At which strain along [0001] under uniaxial stress does the phonon-limited hole mobility at 300 K along the stress of GaN (wurtzite) reach 302.13 cm²/(V s), within 8.00 cm²/(V s)? We answered this with calculations using PBEsol in Quantum ESPRESSO 7.5. The mobility also draws on other calculations: HSE06 bands from VASP, and GGA electron–phonon couplings from Quantum ESPRESSO. Calculations are available only at -3.6, -2.4, -1.2 and 0 %, so the answer is limited to these settings.

Starting at -1.2 %, we obtain 147.71 cm²/(V s).

That falls short of the target. To learn which way to move, we ran a second calculation at -3.6 %, with a result of 297.59 cm²/(V s). The target, 302.13 cm²/(V s), is thus reached within the tolerance after two runs, and the search ends.